## A survey of crystals that contain bromine for a chosen formation energy

Our goal is a formation energy of −1.418 eV/atom, within 0.060 eV/atom, and the candidates are 10 crystals that contain bromine. Each is calculated separately with PBE using GPAW.

Each candidate's volume per atom is available from earlier calculations, and the table that follows sets these values side by side.

| candidate | structure | volume per atom (Å³) |
|---|---|---|
| Li2CuBr2Cl | P3m1 | 19.883 |
| Tl4Br3Cl | Cmmm | 32.158 |
| K2WBr3Cl3 | Fmm2 | 30.111 |
| AgBr | rock salt | 24.947 |
| CuAgBr2 | R3m | 27.191 |
| Cu2BrCl | P3m1 | 21.904 |
| KLaBr4 | R-3m | 36.384 |
| Cs3Br2Cl | P-6m2 | 48.222 |
| Cs3PBr6 | Fm-3m | 43.084 |
| Ag4Br3Cl | Pm-3m | 24.257 |

Among crystals that contain bromine, a larger volume per atom has mostly gone together with a lower formation energy in earlier results, and the search uses this to decide which candidate to try.

Our first calculation is for CuAgBr2, and it returns a formation energy of −0.356 eV/atom. That result is too high, so a crystal with a larger volume per atom comes next: Cs3PBr6, whose volume per atom is 43.084 Å³. It gives −1.268 eV/atom. A linear estimate from the last two results places the target at a volume per atom of roughly 45.698 Å³. Among those left, Cs3Br2Cl, with 48.222 Å³, is nearest, and its result is −1.901 eV/atom. The results gathered so far, read alongside the rule that steered the search, point to a volume per atom somewhere between 43.084 Å³ and 48.222 Å³ for the crystal we are looking for. None of the remaining candidates lies in that range, so the search stops here. Of all the crystals computed, Cs3PBr6 came nearest, at −1.268 eV/atom.